### Finding the biaxial strain in the (100) plane that gives MnCoPd2 (Pmmm) a set Fermi velocity

The task is to set the biaxial strain in the (100) plane so that the Fermi velocity of MnCoPd2 (Pmmm) is 2.974 ×10⁵ m/s, give or take 0.006 ×10⁵ m/s. We use PBE calculations in VASP 6.6.1. Only the following settings are possible for the runs: -1.2, 0, +1.2 and +2.4 %.

We begin with a run at 0 %. It gives 3.041 ×10⁵ m/s. This is too high. One run does not show which way to go. So we make a second run at +2.4 %. It gives 3.097 ×10⁵ m/s.

The last change made the result worse. So we go to the other side, to -1.2 %. This gives 2.976 ×10⁵ m/s. So the target of 2.974 ×10⁵ m/s is met within the tolerance. It took three runs.